The aim is to find the biaxial strain in the (001) plane at which Al2GaInO6 (Cm) has a density of 5.134 g/cm³, within 0.009 g/cm³. The runs were made with MACE-MPA-0 in MACE. Calculations can be run only at the settings -1, 0, +1 and +2 %, so the answer has to be taken from among these values.

A first run is made at +2 %. It gives 4.942 g/cm³. It is known that stretching a crystal usually lowers its density. As the value obtained so far is too low, the search moves to +1 %, and the result there is 5.006 g/cm³. Drawing a straight line through the two latest points puts the target at roughly -1.0 %. At -1 %, the nearest available setting, the result is 5.130 g/cm³. The target, 5.134 g/cm³, is reached within the tolerance, so the search ends.